Which of 14 films with (110) faces that contain selenium has a band gap of 1.540 eV, within 0.080 eV? Candidates are calculated one by one, using PBE in GPAW.

The mean nearest-neighbour distance of each candidate is known from earlier calculations and is listed below.

```json
[
  {"candidate": "Pb2SeS(110)", "crystal structure": "P4/mmm", "film": "12.2 Å", "mean nearest-neighbour distance (Å)": 2.795},
  {"candidate": "Zn3Se2S(110)", "crystal structure": "–", "film": "12 Å, S at the surface", "mean nearest-neighbour distance (Å)": 2.390},
  {"candidate": "MgSe(110)", "crystal structure": "zinc blende", "film": "6.3 Å", "mean nearest-neighbour distance (Å)": 2.537},
  {"candidate": "GeSe2(110)", "crystal structure": "I-42d", "film": "8.6 Å", "mean nearest-neighbour distance (Å)": 2.318},
  {"candidate": "InSe(110)", "crystal structure": "rock salt", "film": "8.4 Å", "mean nearest-neighbour distance (Å)": 2.835},
  {"candidate": "Cd7Se2S5(110)", "crystal structure": "–", "film": "15 Å, Se at the surface", "mean nearest-neighbour distance (Å)": 2.545},
  {"candidate": "PbSe(110)", "crystal structure": "rock salt", "film": "15.4 Å", "mean nearest-neighbour distance (Å)": 2.987},
  {"candidate": "ZnSe(110)", "crystal structure": "zinc blende", "film": "6.0 Å", "mean nearest-neighbour distance (Å)": 2.430},
  {"candidate": "ZnSe2(110)", "crystal structure": "Pa-3", "film": "4.5 Å", "mean nearest-neighbour distance (Å)": 2.427},
  {"candidate": "SiSe2(110)", "crystal structure": "I-42d", "film": "8.0 Å", "mean nearest-neighbour distance (Å)": 2.232},
  {"candidate": "AlGeAsSe(110)", "crystal structure": "P4/mmm", "film": "8.2 Å", "mean nearest-neighbour distance (Å)": 2.644},
  {"candidate": "Zn3TeSe2(110)", "crystal structure": "–", "film": "12 Å, Te at the surface", "mean nearest-neighbour distance (Å)": 2.467},
  {"candidate": "GePbSe2(110)", "crystal structure": "P4/mmm", "film": "6.0 Å", "mean nearest-neighbour distance (Å)": 2.665},
  {"candidate": "CaSe(110)", "crystal structure": "rock salt", "film": "6.3 Å", "mean nearest-neighbour distance (Å)": 2.929}
]
```

In films with (110) faces that contain selenium, earlier calculations show the band gap tending to be smaller when the mean nearest-neighbour distance is larger. Candidates are chosen with this in mind. The first calculation, for AlGeAsSe(110), yields 0.000 eV. This is below the target, so a crystal with a smaller mean nearest-neighbour distance was chosen next: SiSe2(110), whose mean nearest-neighbour distance is 2.232 Å. It gives 1.854 eV. From the last two results, a linear estimate puts the target at a mean nearest-neighbour distance of roughly 2.302 Å. Among those left, GeSe2(110) is nearest with 2.318 Å. It yielded 1.488 eV. That identifies the crystal sought. The search is complete after three runs.